Using PBE0@PBE in GPAW, we calculate the ionisation energy of 10 single layers one after the other until one reaches 5.743 eV within 0.100 eV. A relaxation with PBE precedes these calculations and fixes the crystal structures. Previous calculations provide the band gap of all candidates, and the following table summarizes them.

| candidate | band gap (eV) |
|---|---|
| Bi4Te3Se3 | 1.942 |
| ZnGeBr6 | 3.247 |
| Sb4SeS5 | 1.726 |
| CdBr2 | 5.089 |
| BiSb5Te9 | 1.582 |
| BiSbTe2Se | 1.686 |
| Hf3Se2S4 | 2.442 |
| Bi2Sb2Te2SeS3 | 1.380 |
| GaInTe2 | 2.671 |
| Sn2Se3S | 2.090 |

Among single layers, a larger band gap mostly goes with a higher ionisation energy, as earlier results show. The search uses this relation to choose its candidates.

For BiSb5Te9, our first candidate, the calculation yields 5.591 eV.

This result is too low, so we turn to a crystal with a larger band gap: BiSbTe2Se, whose band gap is 1.686 eV. It gives 5.785 eV.

With this crystal the search reaches its goal. It takes two runs in all.